For Pt (fcc), the thickness of a film with (111) faces is varied until the density of states near the Fermi level reaches 2.10 states/eV per atom, within 0.02 states/eV per atom. Each value comes from PBE in CP2K. Only the settings 6.9, 11.5, 16 and 20.6 Å are available for runs.

A first run at 6.9 Å yields 2.25 states/eV per atom. 11.5 Å is tried next and gives 2.09 states/eV per atom. It was the only direction left, because the first run used an extreme setting and its value was too high. The result lies within the tolerance, and the search ends after two runs.